# NiAg2Sn (Heusler): the pressure that gives a chosen Fermi velocity

Goal: the pressure at which the Fermi velocity of NiAg2Sn (Heusler) reaches 7.264 ×10⁵ m/s, within 0.050 ×10⁵ m/s. Calculations use r2SCAN+rVV10 in VASP 6.6.1. Calculations can be done for 0, 3, 6 and 12 GPa and for no other settings.

The search starts at 0 GPa, which gives 6.953 ×10⁵ m/s.
An extreme setting was used for the first run. The value it gave was too low. The search can only move one way from there. 3 GPa came next. It gave 7.232 ×10⁵ m/s.
This is close enough. The search is complete after two runs.